I had 15 crystals of space group Pm that contain platinum and wanted one with a longitudinal speed of sound of 3.766 km/s, give or take 0.030 km/s. Using EAM in LAMMPS, I calculated the longitudinal speed of sound for one candidate after another. Before choosing, it helps to look at the volume per atom of the candidates, which earlier calculations have already supplied. The table below gathers them.

```
candidate       volume per atom (Å³)
CoNi2PdPt                      12.55
Fe3CoNi6Pt2                    11.39
Fe4CoNi4Pt                     11.39
FeCoNi8PdPt                    11.51
Fe2Ni8PdPt                     11.53
Fe5Ni4Pt3                      11.67
FeCoNiPt                       11.76
Fe2Ni5Pd4Pt                    12.72
Fe9CoPdPt                      11.78
Cu3AgPt2                       13.52
Co2Ni8PdPt                     11.50
FeNi2Pt                        11.58
CoNiPdPt                       12.86
Fe2Ni4PdPt                     11.92
Fe3Co3Ni3PdPt2                 11.87
```

To pick the next candidate, I leaned on a pattern seen in earlier results for crystals of space group Pm that contain platinum: where the volume per atom is larger, the longitudinal speed of sound is mostly lower.

I started with Fe9CoPdPt, which gives 5.465 km/s. That is too high, so next comes a crystal with a larger volume per atom: CoNiPdPt, with 12.86 Å³. It gives 4.615 km/s. Since the value is too high, I chose Cu3AgPt2, with a volume per atom of 13.52 Å³, which is larger. The result is 3.774 km/s. That meets the target of 3.766 km/s, so this crystal is the one.